We want to know at which strain along [001] under uniaxial stress the maximum zone-centre phonon frequency without LO shift of TiO2 (I4_1/amd) reaches 608.1 cm⁻¹, within 1.0 cm⁻¹. We answer this with PBEsol calculations in Quantum ESPRESSO. Runs are available at -2.4, -1.2, 0, +1.2 and +2.4 % and at no other settings.

Starting at -1.2 %, we get a result of 613.9 cm⁻¹. Since the result is above the target and one run gives no direction, we add a run at -2.4 %, which yields 608.1 cm⁻¹. That is within the tolerance, and the search stops here, after two runs in total.